The task is to find the biaxial strain in its plane at which WMoS4 (single layer) has an electron affinity of 4.26 eV, within 0.02 eV, using TPSS in VASP 6.6.1. Structural relaxation preceded these calculations and used PBEsol. Calculations are available only at the following settings: 0, +0.75, +1.5 and +2.25 %.

Starting at 0 %, the value comes out as 4.01 eV. A value that is too low at an extreme setting leaves one direction open. The search moves to +0.75 %, which gives 4.13 eV. A linear estimate from the last two runs points to about +1.56 %. The closest setting available is +1.5 %, which gives 4.25 eV. The value falls inside the tolerance around the target, 4.26 eV, and the search ends.